**Search for a specified transverse speed of sound among crystals of space group Cmmm**

Which of 11 crystals of space group Cmmm has a transverse speed of sound of 3.161 km/s, to within 0.030 km/s? To answer this, the transverse speed of sound is calculated for individual candidates in turn, using MEAM in LAMMPS 22 Jul 2025.

Each candidate is listed below together with its known mean atomic mass.

```
candidate	mean atomic mass (u)
Cr5Co	53
Cu5Pt	85
Ni3Pd	71
MnFe2Co3	57
MnFe3	56
Fe7Co	56
MnFe2Ni5	58
FeCoNi2	58
Fe4Co3Ni	57
CoCu3	62
MnCo3	58
```

For crystals of space group Cmmm, earlier results indicate that the transverse speed of sound is mostly lower where the mean atomic mass is higher. This trend is used to select the next candidate.

The search begins with MnCo3. Its transverse speed of sound is calculated as 2.467 km/s.

With the result too low, a candidate with a lower mean atomic mass is selected, namely Cr5Co at 53 u. It yields 3.210 km/s.

Since the result exceeds the target, the next candidate should have a higher mean atomic mass. This is MnFe3 (56 u), which gives 3.146 km/s.

This crystal matches the target of 3.161 km/s within the tolerance. The search ends after three runs.